Which pressure gives Nb4AlC3 (P6_3/mmc) a lattice parameter a of 3.148 Å? A deviation of up to 0.002 Å is accepted. The lattice parameter a is calculated with PET-OMat-S in UPET. The choice of setting is limited to 0, 2, 4 and 8 GPa.

At 0 GPa, the result is 3.167 Å. The result is too high, and pressure usually shortens the lattice parameters. So 2 GPa is the next setting. It yields 3.157 Å.

A straight line through the last two results points to 3.8 GPa. The nearest setting we can use is 4 GPa. It gives 3.148 Å. The target is 3.148 Å, and this result lies within the tolerance. We stop here.